**On the strain along [0001] under uniaxial stress required for a given volume per atom of Si3Ge (P3m1)**

For Si3Ge (P3m1), the strain along [0001] under uniaxial stress is sought at which the volume per atom comes to 21.42 Å³, within 0.02 Å³. Each run is a calculation with MACE-MPA-0 in MACE 0.3.16. The set of settings at which calculations were possible is limited to -1.6, -0.8, 0, +0.8 and +1.6 %.

A first run is made at -1.6 %, giving 20.97 Å³. Given that the present result is too low, and given that stretching a crystal usually gives it more volume, the appropriate next setting is 0 %. It gives 21.20 Å³. On a linear estimate from the last two points, the target should be reached at roughly +1.53 %. At +1.6 %, the nearest setting available, the calculation gives 21.42 Å³. The result is therefore within the tolerance, and the search concludes.